Target density of states near the Fermi level: 0.17 states/eV per atom, within 0.04 states/eV per atom. Candidates: 10 crystals that contain cadmium. Calculated one by one, WC, Elk 10.4.9. Geometry came from an earlier relaxation with r2SCAN, not with the method used here.

Table of candidates with their known mean atomic mass:

| candidate | mean atomic mass (u) |
|---|---|
| LaCd (CsCl type) | 125.7 |
| CdPt3 (Cu3Au type) | 174.4 |
| SrCd3O4 (Pm-3m) | 61.1 |
| CdPd (CsCl type) | 109.4 |
| CaCd3O4 (Pm-3m) | 55.2 |
| CdSe (rock salt) | 95.7 |
| Cd3HgO4 (Pm-3m) | 75.2 |
| Cd2Ge (antifluorite) | 99.1 |
| Li2CdPb (P-6m2) | 83.4 |
| Li2CdSn (P-6m2) | 61.2 |

For crystals that contain cadmium, a higher mean atomic mass mostly goes with a higher density of states near the Fermi level. That is from earlier results. We use it to pick the next candidate. Run 1 is Li2CdSn. Its density of states near the Fermi level comes out at 0.47 states/eV per atom. Too high. Next comes CaCd3O4, whose mean atomic mass is lower at 55.2 u. Its result is 0.11 states/eV per atom. Too low a result points to a higher mean atomic mass, and SrCd3O4, at 61.1 u, is calculated next, yielding 0.15 states/eV per atom. SrCd3O4 meets the target with 0.15 states/eV per atom. Done after three runs.